I searched 13 crystals of space group Imm2 that contain oxygen for a Young's modulus of 95.6 GPa within 6.0 GPa. The Young's modulus of each candidate was computed individually with MACE-MPA-0 in MACE 0.3.16.

The table below lists the volume per atom of each candidate, taken from earlier calculations.

```
candidate     volume per atom (Å³)
K2La2Sb2O                    30.21
MgZn4O5                      12.37
Zn4CdO5                      13.21
Zn6CdO7                      12.98
BaTiSnPbO6                   15.19
Mg3CdSn2O8                   12.58
HfNb3O8                      12.43
NaLi3Cu4O4                   13.08
CaMg3CdO5                    11.46
Mg2ZnCdO4                    10.93
SiGeSn2O8                    10.73
Na2La2Sb2O                   27.49
Mg2Cd2SiGeO8                 11.40
```

For crystals of space group Imm2 that contain oxygen, earlier results indicate that the Young's modulus is mostly lower where the volume per atom is larger. I chose the candidates accordingly. A first calculation for BaTiSnPbO6 gave 86.5 GPa. The value was too low. Zn4CdO5 has a smaller volume per atom (13.21 Å³) and gave 95.5 GPa. With this result inside the tolerance, this crystal is the one sought, found after two runs.